Determination of the pressure that yields a prescribed maximum zone-centre phonon frequency without LO shift in VC (rock salt)

The aim is a maximum zone-centre phonon frequency without LO shift of 540.86 cm⁻¹ for VC (rock salt), with a tolerance of 2.00 cm⁻¹. The required pressure is located by a series of PBE calculations in CP2K. The settings considered here are restricted to 0, 3, 6 and 12 GPa.

At 12 GPa, a value of 581.32 cm⁻¹ is obtained. Since the result at the outermost setting already exceeded the target, only settings on one side were left. The calculation was then repeated with 6 GPa, which gave 561.90 cm⁻¹. From a straight line through the two most recent results, the target is expected at about -0.5 GPa. The run is made at 0 GPa, the nearest available setting, and gives 540.94 cm⁻¹. The target is thus reached within the tolerance, and the search was completed after three runs.